Calculations with SevenNet-l3i5, run in SevenNet, are used here to find the biaxial strain in the (100) plane that brings the density of PdBi (Cmc2_1) to 11.97 g/cm³ within 0.01 g/cm³. The search is confined to -1.6, -0.8, 0, +0.8 and +1.6 %, as these are the only settings at which runs can be made.

Starting at −0.8 %, the calculation gives 11.94 g/cm³.

The result so far is too low, and physics points the way: stretching a crystal usually lowers its density. Moving accordingly to −1.6 % gives 11.96 g/cm³. That meets the target within the tolerance, so no further runs are needed.